The task is to find, among 11 crystals of space group P3m1, a crystal with a maximum zone-centre phonon frequency without LO shift of 733.89 cm⁻¹, to within 30.00 cm⁻¹. Each candidate is calculated separately with PET-OMAD-S in UPET 0.3.1. Earlier calculations give the volume per atom for every candidate. These values are collected in the following table.

```
candidate   volume per atom (Å³)
Ga2AsP                    21.361
W5MoN6                    11.506
InB2SbP2                  17.830
HfVWC3                    10.346
AlGaBi2                   31.842
B3P2N                      9.689
Al2CuGeC                  14.504
Cd6Te3Se2S                30.509
AlIn5Sb4P2                30.348
GaIn4B3N8                 11.281
ScGaSb2                   31.438
```

Earlier results for crystals of space group P3m1 suggest a rule. Those with a larger volume per atom mostly show a lower maximum zone-centre phonon frequency without LO shift, and this steers the choice.

The first candidate is B3P2N. Its maximum zone-centre phonon frequency without LO shift comes out as 978.09 cm⁻¹.

This is too high, so the next candidate has a larger volume per atom: InB2SbP2, with 17.830 Å³. It gives 713.33 cm⁻¹.

This crystal meets the target of 733.89 cm⁻¹, and the search stops here.